Search among crystals of space group Imm2 for a crystal with the wanted band gap

We are looking for a crystal with a band gap of 0.83 eV, give or take 0.09 eV, among 12 crystals of space group Imm2. Each candidate is calculated in turn with optB86b-vdW, using VASP. The geometries used here come from an earlier relaxation with r2SCAN.

The mean atomic mass is available for all the candidates, as follows.

| candidate | mean atomic mass (u) |
|---|---|
| B3Sb2As | 58 |
| Ga2In3P5 | 64 |
| Na3PN2O6 | 19 |
| In3SbAsP | 95 |
| AlIn2As2P | 73 |
| W2MoN3 | 84 |
| SiGe3Sn2 | 81 |
| AlGa2SbAs2 | 73 |
| Cd3SeS2 | 80 |
| Mg2Zn2CdTe5 | 93 |
| Sn2SeS3 | 69 |
| Si3Ge3N8 | 30 |

Earlier results for crystals of space group Imm2 show that those with a higher mean atomic mass mostly have a smaller band gap, which guides the choice here.

The first candidate is Si3Ge3N8, and its band gap comes out as 2.24 eV.

Since that is too high, Sn2SeS3 is run next for its higher mean atomic mass (69 u). It gives 0.70 eV.

By a linear estimate the target sits at a mean atomic mass of about 66 u, so the next candidate is Ga2In3P5, with 64 u, the nearest of those left. Result: 0.79 eV.

This is the crystal we were looking for, so the search stops here.